Which of 11 crystals with the zinc-blende structure reaches a band gap of 1.78 eV, within 0.08 eV? Candidates are calculated one after another with r2SCAN in VASP. Crystal structures were relaxed beforehand with PBEsol. The candidates, with their known mean atomic mass:

| candidate | mean atomic mass (u) |
|---|---|
| LuSe | 126.97 |
| GaP | 50.35 |
| HgS | 116.33 |
| CdSe | 95.69 |
| ZnS | 48.72 |
| HgSe | 139.78 |
| ZnSe | 72.18 |
| GdO | 86.62 |
| AlAs | 50.95 |
| MnSi | 41.51 |
| SiSn | 73.40 |

Among crystals with the zinc-blende structure, a higher mean atomic mass has mostly gone with a smaller band gap in earlier results. The search uses this to choose candidates.

Candidate one, HgS, yields 0.00 eV. The result is below target. Next is GaP, with a lower mean atomic mass of 50.35 u, giving 1.84 eV. The target is met within the tolerance, and this crystal ends the search.